The task is to find, among 14 crystals that contain lanthanum, one with a density of states near the Fermi level of 0.220 states/eV per atom, within 0.010 states/eV per atom. Candidates are calculated one by one with PBEsol in GPAW 26.7.0. Below are the candidates with their mean nearest-neighbour distance, taken from earlier calculations.

```
candidate,structure,mean nearest-neighbour distance (Å)
La2VMoN4,P-6m2,2.213
LaZnPt2,P4/mmm,2.801
LaYTi2O6,P4/mmm,2.089
LaGe2,P6/mmm,2.790
KLaIrO4,I4mm,2.101
La2AlAs3,P-6m2,2.905
LaIr2Si2,I4/mmm,2.565
LaPbBi2,P4/mmm,3.433
LaCu2Si2,I4/mmm,2.557
LaGaIn,P-6m2,2.870
LaGaTe2H2,Pmm2,2.375
CsLaZr2Se6,P-6m2,2.828
LaCuO3,R-3c,2.047
LaMnAu2,P4/mmm,2.880
```

Earlier work on crystals that contain lanthanum links mean nearest-neighbour distance to density of states near the Fermi level. A larger mean nearest-neighbour distance mostly comes with a higher density of states near the Fermi level. The choice of candidates follows this.

The first candidate is LaCu2Si2. Its density of states near the Fermi level comes out at 0.279 states/eV per atom. Since the result is too high, the next choice is LaGaTe2H2, with a smaller mean nearest-neighbour distance of 2.375 Å. The calculation gives 0.225 states/eV per atom. Its result meets the target of 0.220 states/eV per atom. This crystal is the answer.